Among 13 crystals of three elements, one with a volume per atom of 20.1 Å³ is wanted. Results within 0.6 Å³ count as a match. The volume per atom comes from PBE calculations in VASP 6.6.1, done for one candidate after another.

The mean atomic mass does not need to be calculated. The table lists it for every candidate.

| candidate | mean atomic mass (u) |
|---|---|
| WMoN2 (Cm) | 77 |
| HfW3O8 (P1) | 72 |
| ZrHfO4 (I4_1/a) | 56 |
| ZrHfSi2 (Pmc2_1) | 81 |
| Ba2Ga3Co (Fmmm) | 90 |
| KCo2Hg9 (P6/mmm) | 164 |
| DyMnZn4 (Pmma) | 80 |
| MnIn5Rh2 (P-1) | 104 |
| Hf2FeNi3 (P6_3/mmc) | 98 |
| TlNiO3 (R3c) | 62 |
| V6Co16Ge7 (Fm-3m) | 61 |
| Ti3MoSi4 (Pm) | 44 |
| MgZn2O3 (Imm2) | 34 |

Among crystals of three elements, a higher mean atomic mass mostly goes with a larger volume per atom. This is known from earlier results. It helps us choose the next candidate.

The first crystal to be calculated is WMoN2. It gives 10.2 Å³.

This result is too low. So the next candidate should have a higher mean atomic mass. I chose KCo2Hg9, with a mean atomic mass of 164 u. It gives 25.2 Å³.

Since the value is too high, the search moves to a lower mean atomic mass. The next candidate is MnIn5Rh2, with 104 u. It gives 19.7 Å³.

The result lies within the tolerance. This crystal is the answer, found after three runs.